**Screening crystals that contain aluminium for a specified volume per atom**

To find a crystal with a volume per atom of 28.5 Å³, within 0.6 Å³, among 12 crystals that contain aluminium, the candidates are calculated successively with PBEsol in the unnamed plane-wave code.

Each candidate is listed below with its mean atomic mass, which does not need to be calculated.

| candidate | structure | mean atomic mass (u) |
|---|---|---|
| AlFe6BiN2 | Fm-3m | 60 |
| LaAl2BiO6 | P4/nbm | 50 |
| Al5InAs6 | C222 | 58 |
| LuYAl4C4 | P4/m | 42 |
| AlGa2Sb3 | C222_1 | 89 |
| Ta2Al9W | Fmmm | 66 |
| AlIn3P4 | P-43m | 62 |
| Al3Cu | I4/mmm | 36 |
| AlSbAs2 | P-4m2 | 75 |
| ZrAl4Cu | Cmme | 44 |
| Zn3Al3Sb2AsSe3 | Cm | 69 |
| Al2CuAg | P4/mmm | 56 |

Among crystals that contain aluminium, a higher mean atomic mass has in earlier results mostly gone together with a larger volume per atom. The search draws on this tendency.

The first calculation, for Al2CuAg, gives a volume per atom of 14.7 Å³. The result lies below the target. A candidate with a higher mean atomic mass is therefore selected, namely AlGa2Sb3, at 89 u, and its calculation yields 28.8 Å³. After two runs, AlGa2Sb3 is found to meet the target, with 28.8 Å³.